Among 10 crystals of space group I-42d, one with a lattice parameter a of 5.529 Å, within 0.050 Å, is to be found. Candidates are calculated one at a time with PBEsol+D3 in SIESTA.

The candidates, with their known mean atomic mass:

| candidate | mean atomic mass (u) |
|---|---|
| AlAuS2 | 72.02 |
| CuAsN2 | 41.62 |
| AlCuSe2 | 62.12 |
| SiS2 | 30.74 |
| InCuSe2 | 84.08 |
| AlCuTe2 | 86.43 |
| CdSiAs2 | 72.58 |
| CuSbN2 | 53.33 |
| MgCdSe2 | 73.66 |
| CdGeP2 | 61.75 |

The choice was guided by earlier results for crystals of space group I-42d: where the mean atomic mass is higher, the lattice parameter a is mostly larger as well. The first candidate is SiS2, with a lattice parameter a of 5.204 Å. The result is too low, so a crystal with a higher mean atomic mass is taken next: CuAsN2, with 41.62 u. It gives 4.579 Å. Against the rule of thumb, CuAsN2 moved the result away from the target. Clearly the mean atomic mass is not the only factor, and the search goes on. To bring the result up, MgCdSe2 is calculated next, with a higher mean atomic mass of 73.66 u. It gives 5.981 Å. Linear estimate: a mean atomic mass of about 63.33 u. Nearest remaining candidate: AlCuSe2, at 62.12 u. Result: 5.534 Å. With this, a crystal matching the target of 5.529 Å is identified. The search ends here.